For TiNiSn (half-Heusler), we looked for the biaxial strain in the (001) plane at which the mean nearest-neighbour distance was 2.5934 Å, give or take 0.0010 Å. We ran PBE in VASP 6.6.1 at one setting after another. We could only run calculations at 0, +0.75, +1.5 and +2.25 %, so we limited the search to these settings.

As a starting point we chose 0 %. The result was 2.5759 Å. At this point the value was too low. We knew that stretching a crystal usually moves its atoms apart, so we chose +0.75 % as the next setting, on the side that this pointed to. It gave 2.5844 Å.

We drew a straight line through the last two results. It crossed the target at about +1.54 %, so we ran the nearest available setting, +1.5 %, and got 2.5933 Å. This met the target of 2.5934 Å within the tolerance, so we stopped.